We look for the biaxial strain in the (001) plane at which TaNb2CN2 (Immm) has a volume per atom of 10.679 Å³, within 0.030 Å³, using PBEsol calculations in VASP 6.6.1. Calculations are available only at the following settings: -1.5, 0, +1.5 and +3 %.

At +1.5 %, the result is 10.885 Å³. So far the result is too high. It is known that stretching a crystal usually gives it more volume. The search therefore continues with -1.5 % and obtains 10.501 Å³.

The linear estimate from the last two runs is about -0.1 %. We take 0 %, the nearest setting available, and obtain 10.685 Å³. The search is complete, since the result now meets the target of 10.679 Å³ within the tolerance. It used three runs.